# Screening of crystals that contain antimony for a specified longitudinal speed of sound

We sought to identify which of 12 crystals that contain antimony has a longitudinal speed of sound of 4.8 km/s, to within 0.1 km/s, by calculating the longitudinal speed of sound of one candidate at a time with PET-OMat-S in UPET 0.3.1. The mean atomic mass, which is already known for every candidate, is listed below.

| candidate | structure | mean atomic mass (u) |
|---|---|---|
| Al6Sb5P | Pm | 67 |
| AlIn2SbAs2 | Cm | 88 |
| Ag12SnSb3 | Fmm2 | 111 |
| FeNiSb | half-Heusler | 79 |
| Ba2Mg4Pb3Sb | P-4m2 | 112 |
| InPd2Sb | Pmn2_1 | 112 |
| Sr2VSbO6 | Fm-3m | 44 |
| TbNiSb | half-Heusler | 113 |
| Ga4In4Sb5As3 | Pmm2 | 98 |
| Ga4Sb3As | P-43m | 90 |
| Cs3SbAsI9 | P3m1 | 124 |
| B6Sb5P | P3m1 | 59 |

In previous work on crystals that contain antimony, crystals with a higher mean atomic mass were found for the most part to have a lower longitudinal speed of sound. This observation informed the order in which candidates were examined.

1. The initial candidate was Ag12SnSb3, whose longitudinal speed of sound came out at 3.2 km/s.
2. With the result below the target, the search moved to FeNiSb, whose mean atomic mass is lower at 79 u, and obtained 4.4 km/s.
3. A linear estimate based on the two latest results puts the target near a mean atomic mass of 68 u. The nearest remaining candidate is Al6Sb5P, with 67 u, which yielded 4.8 km/s.

This crystal thus satisfies the target of 4.8 km/s and concludes the search.